One at a time, 11 crystals that contain selenium are calculated with PBE+D3(BJ) in VASP until one has a density of 6.850 g/cm³, within 0.090 g/cm³.

Known values of mean atomic mass for the candidates:

```
candidate,structure,mean atomic mass (u)
BiSe,NiAs type,143.98
HfSn3Se6S2,P3m1,89.38
Al2Te2Se,R-3m,77.63
ZrHf3Se2S6,Pm,81.42
GeSnSe4,C2/m,84.54
GaIn3Se2S2,R3m,79.53
AlCuBi2Se5,P3m1,100.37
BiSe2,Pa-3,122.31
Zr5Se9S,P3m1,79.93
ZrHf3SeS7,Cm,77.51
VW3Se2S6,P3m1,79.40
```

For crystals that contain selenium, earlier results link a higher mean atomic mass to a higher density in most cases, which guides the choice of candidate. For ZrHf3SeS7, the first candidate, the density is 5.865 g/cm³. Too low. Moving to a higher mean atomic mass, the next candidate is AlCuBi2Se5 (100.37 u), which yields 6.987 g/cm³. This is above the target. A candidate with a lower mean atomic mass should help, and HfSn3Se6S2 has one, at 89.38 u. Its result is 6.036 g/cm³. The results so far and the rule that guided the search place the wanted mean atomic mass between 89.38 u and 100.37 u, but no untried candidate falls in that range. The closest result, after three runs, was that of AlCuBi2Se5, at 6.987 g/cm³.